I looked for the biaxial strain in its plane at which the minimum direct gap of AlGa5Se6 (single layer) hits 3.0 eV (tolerance 0.1 eV), using HSE06@PBE in GPAW. The structures were relaxed with PBE beforehand. Runs are only available at -1.5, -0.75, 0, +0.75 and +1.5 %.

First run at 0 %, result 2.8 eV.

Too low, but one run can't show which way to move. A second run at +0.75 %: 2.6 eV.

Drawing a straight line through the last two results gives about -0.75 %. At -0.75 %, the closest setting, the result is 3.0 eV.

This is within the tolerance, and the search is done.

For reference, here are all the runs in the order they were made.

```json
[
  {"strain (%)": 0, "minimum direct gap (eV)": 2.8},
  {"strain (%)": 0.75, "minimum direct gap (eV)": 2.6},
  {"strain (%)": -0.75, "minimum direct gap (eV)": 3.0}
]
```